Screening crystals that contain scandium for a crystal with a given volume per atom

We want to find, among 15 crystals that contain scandium, one whose volume per atom is 22.9 Å³ to within 0.5 Å³. Each candidate is calculated in turn with CHGNet 0.3.0 in the chgnet package. The following table gives the known mean atomic mass for every candidate.

\begin{tabular}{lr}
\hline
candidate & mean atomic mass (u) \\
\hline
LaScCdO4 (I4mm) & 51.5 \\
ScPb2SbO6 (P4/mmm) & 67.7 \\
Sc3GaN4 (R-3m) & 32.6 \\
ScBiO3 (Pnma) & 60.4 \\
LaMgScO4 (I4mm) & 38.9 \\
ScGaIn2N4 (I-4) & 50.0 \\
YScSi2O7 (C2) & 27.5 \\
ScAlBi2O6 (P4/mmm) & 58.6 \\
ScAl7N8 (P3m1) & 21.6 \\
Sc2AsTe (R-3m) & 73.1 \\
Cs2KScI6 (Fm-3m) & 111.1 \\
ScAlN2 (C2/m) & 25.0 \\
La2LuScO6 (Pm) & 59.4 \\
LaScRuBiO6 (R3) & 59.0 \\
ScAlGaN3 (I4mm) & 30.6 \\
\hline
\end{tabular}

Earlier results help here. Among crystals that contain scandium, those whose mean atomic mass is higher mostly have a volume per atom that is larger, and this guides the choice.

We begin with ScAlGaN3, which gives 10.1 Å³. Being below the target, this points to a higher mean atomic mass, so we try ScBiO3 at 60.4 u. It yields 13.4 Å³. Since the result is too low, we move to Sc2AsTe, whose mean atomic mass of 73.1 u is higher. Its result is 23.2 Å³. It matches the target of 22.9 Å³, and the search stops with this crystal.